The task: find the pressure at which NaI (rock salt) has a minimum direct gap of 3.958 eV, to within 0.030 eV. We compute with PBE in SIESTA 5.4.2. Only 0, 1, 2, 3 and 4 GPa are available as settings for the runs.

A first run at 0 GPa returns 3.780 eV.

The run at the extreme setting returns a value below the target. This leaves settings on one side only, and the next candidate there is 2 GPa. It yields 4.086 eV.

A linear estimate puts the target at about 1.2 GPa. The closest available setting is 1 GPa, which yields 3.948 eV.

That is close enough to the target 3.958 eV, and the search ends. It takes three runs in total.